Task: find the biaxial strain in the (001) plane at which the maximum atomic spin moment of CrS2 (Fd-3m) reaches 2.247 μB, within 0.004 μB. Each trial is a PBEsol calculation in VASP. The settings that can be run are -3, -1.5, 0, +1.5 and +3 %, and nothing in between.

The search begins at 0 %, which gives 2.225 μB. The value is too low. One run alone does not tell the direction, so we try +1.5 % next and get 2.245 μB. That is close enough to 2.247 μB to lie within the tolerance, so the search stops after two runs.